The task is to find the strain along [111] under uniaxial stress at which Ba2ZrPbO6 (Fm-3m) has a uniaxial stress of -0.88 GPa, within 0.20 GPa, using PBEsol in the unnamed code. Calculations are available only at -1, -0.5, +0.5 and +1 %.

Starting at +0.5 %, the value is 0.91 GPa. So far the result is too high, and more stretching needs more tensile stress. The search therefore continues with -0.5 %, giving -0.92 GPa. That lies close enough to the target of -0.88 GPa, and the search stops here.